Finding the pressure that gives TiSi4C5 (R3m) the wanted volume per atom

I looked for the pressure at which TiSi4C5 (R3m) has a volume per atom of 10.330 Å³, within 0.010 Å³. The runs used LDA in Quantum ESPRESSO. We can only run it at 0, 2, 4 and 6 GPa.

I began with a run at 0 GPa. It came out at 10.598 Å³. The value so far is too high. We know that pressure lowers the volume per atom. So I tried 2 GPa next. It gives 10.502 Å³.

Drawing a straight line through the last two points gives about 5.6 GPa. The closest I could run was 6 GPa, which gave 10.323 Å³. This lies within the tolerance of the target. The search took three runs.